**Looking through crystals that contain magnesium for the right band gap**

We had 14 crystals that contain magnesium and wanted one with a band gap of 2.026 eV, give or take 0.200 eV. Each candidate took its own PBE calculation in VASP, one after the other. From earlier calculations we already had the formation energy of each candidate, listed below.

| candidate | structure | formation energy (eV/atom) |
|---|---|---|
| Ca2Li2Mg2O5 | P-3m1 | -2.5156 |
| Mg8ZnCdO10 | C2/m | -2.3834 |
| MgCdSn4O6 | P3m1 | -1.1686 |
| MgCdCo4O8 | F-43m | -1.3002 |
| MgSc3Ag4 | Im-3m | -0.2536 |
| MgCr4Se8 | R3m | -0.5727 |
| SrMgF4 | P4/mmm | -3.5543 |
| MgZn2HgSe4 | Pmm2 | -0.6999 |
| MgRuO3 | R-3 | -1.6223 |
| Li2MgHg | Heusler | -0.2666 |
| BaMgTeSe | R3m | -1.3679 |
| MgCd3O4 | Cm | -1.4013 |
| Ca4MgGe4Pb3 | P-43m | -0.2869 |
| Mg2SnO4 | spinel | -2.2618 |

The choice was guided by earlier results for crystals that contain magnesium, where those with a higher formation energy mostly had a smaller band gap.

Our first calculation was for Mg8ZnCdO10 and gave a band gap of 2.620 eV. The value was too high. Next came Mg2SnO4, a crystal with a higher formation energy (-2.2618 eV/atom), and it gave 1.905 eV. That matched 2.026 eV, which made this the crystal we had been after.